### Finding the pressure that gives LaCdCuAu (F-43m) a chosen volume per atom

Our target is a volume per atom of 20.3 Å³ for LaCdCuAu (F-43m), with a tolerance of 0.1 Å³. The setting we vary is the pressure, and each run uses SevenNet-l3i5 in SevenNet. In this workflow the setting can take the values 0, 2, 4, 6 and 8 GPa and nothing in between.

Our first setting is 0 GPa. The result is 22.2 Å³. The current value is too high. Since pressure lowers the volume per atom, the next setting has to lie on the side that corrects this, which is 2 GPa. It gives 21.6 Å³. Drawing a straight line through the last two results, we expect the target near 6.3 GPa. We run the closest available setting, 6 GPa, and get 20.6 Å³. The linear estimate from the last two runs is about 7.2 GPa, so the next run is at 8 GPa, the nearest available setting. It gives 20.3 Å³. With that, the target is reached within the tolerance and the workflow stops.